Searching crystals of space group P2/m that contain selenium for a target maximum zone-centre phonon frequency without LO shift

This record follows a search through 10 crystals of space group P2/m that contain selenium for a maximum zone-centre phonon frequency without LO shift of 264.9 cm⁻¹, within 6.0 cm⁻¹. Each candidate is calculated in turn with rVV10, using the unnamed code.

The table below lists the volume per atom of each candidate, taken from earlier calculations.

| candidate | volume per atom (Å³) |
|---|---|
| As4Te4SeS | 27.38 |
| ZrPt3Se4S4 | 21.67 |
| NbPt3Se4S4 | 21.17 |
| HfPtSe4 | 24.12 |
| Pt3SnSe4S4 | 21.65 |
| Sb4Te4SeS | 31.58 |
| TiGeSe4 | 23.48 |
| Bi4Te4SeS | 33.43 |
| ZrSeS | 24.63 |
| HfTiSe2S2 | 22.76 |

Among crystals of space group P2/m that contain selenium, a larger volume per atom has mostly gone with a lower maximum zone-centre phonon frequency without LO shift in earlier results. We use this to pick the next candidate.

For the first candidate, As4Te4SeS, the maximum zone-centre phonon frequency without LO shift comes out as 208.6 cm⁻¹.

The value lies below the target. The next candidate, TiGeSe4, has a smaller volume per atom of 23.48 Å³ and yields 262.3 cm⁻¹.

That matches the target of 264.9 cm⁻¹, so this crystal is the one sought.